Target Debye temperature among crystals that contain boron

Target: Debye temperature of 243.6 K (tolerance 30.0 K). Candidates: 10 crystals that contain boron. Method: LDA, GPAW, one candidate per run. The following table lists the known mean atomic mass of each candidate.

```
candidate,structure,mean atomic mass (u)
LuBSe3,R-3c,85
CaB6,Pm-3m,15
AlBP2,R3m,25
GaB2SbAs2,P3m1,60
BAs,zinc blende,43
B2PN,R3m,17
BP,wurtzite,21
GaBP2,P3m1,36
GaBP2,P-4m2,36
ScB2,P6/mmm,22
```

For crystals that contain boron, earlier results indicate that the Debye temperature is mostly lower where the mean atomic mass is higher. Candidates are selected accordingly. For ScB2, the first candidate, the calculation gives 1141.0 K. Since the value is above the target, LuBSe3 is chosen for its higher mean atomic mass (85 u). Result: 241.0 K. This is the crystal being searched for, and the search ends.